Out of 16 crystals with the half-Heusler structure that contain platinum, we look for a crystal whose maximum atomic spin moment comes to 1.8 μB, allowing 0.2 μB. Its maximum atomic spin moment is computed candidate by candidate with PBEsol in VASP.

The table below lists, for each candidate, the volume per atom obtained in earlier calculations.

\begin{tabular}{lr}
\hline
candidate & volume per atom (Å³) \\
\hline
MnGaPt & 17.09 \\
HoPtSb & 23.26 \\
VPtSi & 15.93 \\
MnPtSn & 19.09 \\
MnPtSb & 19.29 \\
HoPtBi & 24.57 \\
CoCuPt & 14.31 \\
GdPtBi & 24.90 \\
GdPtSb & 23.62 \\
DyPtBi & 24.67 \\
AlCoPt & 15.82 \\
MnPtP & 16.07 \\
TiCuPt & 15.87 \\
PtReSb & 19.45 \\
NiCuPt & 14.23 \\
MnPtAs & 17.32 \\
\hline
\end{tabular}

Among crystals with the half-Heusler structure that contain platinum, a larger volume per atom has mostly gone together with a larger maximum atomic spin moment in earlier results, and the search uses this to decide which candidate to try.

Taking MnPtP first, we obtain 3.7 μB. Because the last value is too high, the next candidate should have a smaller volume per atom. NiCuPt, at 14.23 Å³, is chosen and yields 0.7 μB. A linear estimate from the last two results places the target at a volume per atom of roughly 14.90 Å³. Among those left, CoCuPt, with 14.31 Å³, is nearest, and its result is 1.9 μB. Because this result meets the target of 1.8 μB within the tolerance, this crystal is the one the search was after.